For AlInP2 (P3m1), we want the biaxial strain in the (0001) plane that gives a Poisson's ratio of 0.273 within 0.002. Calculations with PBEsol in Quantum ESPRESSO 7.5 settle this. Runs are possible only at the following settings: -1.6, -0.8, 0, +0.8 and +1.6 %.

At +0.8 %, the first result is 0.281.
We are above the target and cannot yet tell which way to move, so we run at +1.6 %. The result is 0.272.
This result is close enough to 0.273, so we stop here.
Interpolation between the runs gives about +1.511 % for exactly 0.273.